Finding the biaxial strain in the (111) plane that gives Li3Sb (Fm-3m) the wanted minimum direct gap

I want to know at what biaxial strain in the (111) plane the minimum direct gap of Li3Sb (Fm-3m) comes to 2.41 eV, within 0.01 eV, and I determine this from PBE calculations run in Elk 10.4.9. For this check, calculations are possible at -2.4, -1.2, 0, +1.2 and +2.4 % only, and I cannot add intermediate settings.

My first setting was 0 %, which gives 2.29 eV. Too low. A single run gives no direction, so I added a run at -2.4 % and got 2.41 eV. This value is acceptable, and I stopped the search.